Search over strain along [001] under uniaxial stress for a target density in NbCrN2 (Pmm2)

This search looks for the strain along [001] under uniaxial stress at which NbCrN2 (Pmm2) has a density of 7.495 g/cm³, within 0.010 g/cm³. Each run uses PBE in SIESTA. Runs are available only at -1.2, 0, +1.2 and +2.4 %.

The first run, at 0 %, gives 7.466 g/cm³. The last result was too low. The next setting was chosen on the side indicated by a known effect. That effect is that stretching a crystal usually lowers its density. With -1.2 %, the value is 7.520 g/cm³. The result for -1.2 % lies on one side of 7.495 g/cm³, and the result for 0 % lies on the other. No setting lies between -1.2 % and 0 %. Neither result is close enough. The nearer result belongs to -1.2 % and is 7.520 g/cm³. A linear estimate for the target setting is about -0.6 %.